Among 15 crystals of space group Fddd, the one with a mean nearest-neighbour distance of 2.452 Å, within 0.030 Å, was sought. The mean nearest-neighbour distance was calculated for one candidate at a time with r2SCAN in VASP.

The mean atomic mass of each candidate is already known and is listed below.

| candidate | mean atomic mass (u) |
|---|---|
| Mg2Cu | 37.4 |
| TiGe2 | 64.4 |
| Al2Ru | 51.7 |
| TiSi2 | 34.7 |
| K2TaAgS4 | 61.9 |
| Nb | 92.9 |
| K2LiVS4 | 33.0 |
| ZrSi2 | 49.1 |
| VSi2 | 35.7 |
| Co2B | 42.9 |
| Na2SeO4 | 27.0 |
| Ag2SO4 | 44.5 |
| K2NbAgS4 | 50.9 |
| Cs2LiVS4 | 56.5 |
| K2VAgS4 | 45.7 |

In the search, use was made of the tendency, seen in earlier results for crystals of space group Fddd, of a higher mean atomic mass to go mostly with a larger mean nearest-neighbour distance.

1. First, Na2SeO4 was calculated, yielding a mean nearest-neighbour distance of 1.845 Å.
2. As the value fell short of the target, K2TaAgS4, whose mean atomic mass is higher at 61.9 u, was calculated next and gave 2.588 Å.
3. A straight line through the last two results indicates a mean atomic mass near 55.5 u. Among those left, Cs2LiVS4 (56.5 u) is nearest and gave 2.539 Å.
4. By a linear estimate from the two latest results, the target corresponds to a mean atomic mass of about 46.9 u. The closest remaining candidate, K2VAgS4 at 45.7 u, yielded 2.490 Å.
5. A straight line through the last two results places the target at a mean atomic mass of about 37.3 u. Of the remaining candidates, Mg2Cu comes nearest (37.4 u), and it gave 2.659 Å.
6. Against the rule of thumb, Mg2Cu led away from the target. The mean atomic mass is thus not the sole factor, and further candidates were considered. As the value exceeded the target, K2LiVS4, whose mean atomic mass is lower at 33.0 u, was calculated next and gave 2.467 Å.

This crystal was therefore identified as the one sought, after six runs.